Which of 15 crystals of space group Pmm2 that contain selenium has a formation energy of −0.337 eV/atom, within 0.040 eV/atom? We calculate the formation energy one candidate at a time with r2SCAN in GPAW 26.7.0. Below, each candidate is listed with its mean atomic mass, which we already know.

```
candidate,mean atomic mass (u)
Ga2In2Te3Se,104
Mg2Cd2Te2SeS,80
AlCuSeS,50
Mg3HgSe2S2,62
GaCuSeS,61
Cd4TeSe2S,96
Zn2Cd2TeSe2S,84
CdHgSeS,106
InCuSeS,72
TlCuSeS,95
Mg2Zn2SeS3,44
Be3HgSe2S2,56
MgPbSeS,86
Cd4Te2SeS,102
Cd2Hg2Te2SeS,124
```

Among crystals of space group Pmm2 that contain selenium, a higher mean atomic mass has mostly gone with a higher formation energy in earlier results, which helps us decide what to try. For Be3HgSe2S2, the first candidate, we obtain −0.813 eV/atom. With the result below the target, the next choice is TlCuSeS, which has a higher mean atomic mass of 95 u. Its result is −0.320 eV/atom. This crystal is the one we were looking for, and the search stops here.